Let me now determine at which strain along [100] under uniaxial stress the density of W3MoS8 (Imm2) equals 7.025 g/cm³ to within 0.008 g/cm³. I calculate it with MACE-MPA-0+D3(BJ), running MACE. Runs are possible at -2, -1, 0, +1 and +2 %, and at no other settings.

My first calculation is at 0 %. It gives 6.966 g/cm³. I have a value that is too low. Because stretching a crystal usually lowers its density, the next setting to try is -2 %, and it yields 7.044 g/cm³. With the target somewhere between the results at -2 % and 0 %, I choose -1 % next. There I get 7.005 g/cm³. The target 7.025 g/cm³ lies between the results for -2 % and -1 %, which are neighbouring settings, but neither is close enough. The nearer of the two is -2 %, with 7.044 g/cm³. A straight line between them would reach the target at about -1.5 %.